### A target formation energy among crystals of space group R3c

Target: a formation energy of -1.4755 eV/atom, within 0.0700 eV/atom, among 10 crystals of space group R3c. Candidates were calculated one by one with PBE in VASP 6.6.1.

For each candidate, the mean nearest-neighbour distance from earlier calculations is as follows:

\begin{tabular}{lr}
\hline
candidate & mean nearest-neighbour distance (Å) \\
\hline
AlGaO3 & 1.9008 \\
AlGaSe3 & 2.5535 \\
MnGeO3 & 1.9387 \\
AlGaS3 & 2.3981 \\
LaBiO3 & 2.2959 \\
LiTaO3 & 1.9560 \\
Ag3AsSe3 & 2.5064 \\
GaBiO3 & 2.0305 \\
LiAgCl3 & 2.5695 \\
PbGeO3 & 2.0954 \\
\hline
\end{tabular}

Among earlier results for crystals of space group R3c, those with a larger mean nearest-neighbour distance mostly have a higher formation energy, which guides the choice here.

First up is AlGaO3: its formation energy comes out at -2.4103 eV/atom.

Since the value falls short, we chose PbGeO3, with a larger mean nearest-neighbour distance of 2.0954 Å, and obtained -1.3037 eV/atom.

The last two results, taken on a straight line, point to a mean nearest-neighbour distance near 2.0652 Å. Next is GaBiO3, closest at 2.0305 Å. It gives -1.4896 eV/atom.

That identifies the crystal sought, and no further candidates are needed.